# Search among crystals that contain silicon for a given refractive index

Goal: find which of 10 crystals that contain silicon has a refractive index of 2.55, within 0.03. The refractive index is calculated for one candidate at a time with r2SCAN in the unnamed code. Relaxation was done separately, with PBEsol, ahead of these calculations.

Minimum direct gap of each candidate, from earlier calculations:

```
candidate,minimum direct gap (eV)
Si3N4 (I-43d),4.889
ZrSi2N4 (R3m),2.625
YScSi2O7 (C2),5.556
Ti2Si3C5 (P3m1),1.454
Si3Ge3N8 (P-6),3.738
Si3N4 (P31c),5.368
Zr3Si3N8 (P-6),2.547
Hf3Si3N8 (P-6),2.812
Si3Ge3N8 (Pm),3.885
Si2SnC3 (Imm2),1.485
```

The choice follows earlier results for crystals that contain silicon: those with a larger minimum direct gap mostly have a lower refractive index.

A first calculation for Si3Ge3N8 (P-6) gives 2.10. That is below the target, so the next candidate should have a smaller minimum direct gap: Zr3Si3N8, whose minimum direct gap is 2.547 eV. It gives 2.35. A straight line through the last two results puts the target at a minimum direct gap of about 1.594 eV. Of those left, Si2SnC3 comes nearest (1.485 eV) and gives 2.73. Search closed without a match. The results so far and the search rule put the wanted minimum direct gap between 1.485 eV and 2.547 eV, but no untried candidate falls in that range. Closest: Si2SnC3, at 2.73.